# Finding the biaxial strain in the (0001) plane that gives WMo3Te7Se (P3m1) a chosen band gap

This entry seeks the biaxial strain in the (0001) plane at which WMo3Te7Se (P3m1) has a band gap of 0.613 eV. A deviation of 0.010 eV is accepted. The runs use optB88-vdW in VASP. These calculations start from structures relaxed with r2SCAN+rVV10. Runs are available only at the following settings: -1.5, -0.75, 0, +0.75 and +1.5 %.

The first run, at -0.75 %, gives 0.575 eV. The target is higher. With one run only, the way to go is unclear. The next run is at +0.75 %. It gives 0.410 eV.

The value moved away from the target. A run at -1.5 %, on the other side, is made next. Its result is 0.608 eV. This is close enough to the target. No further runs are needed.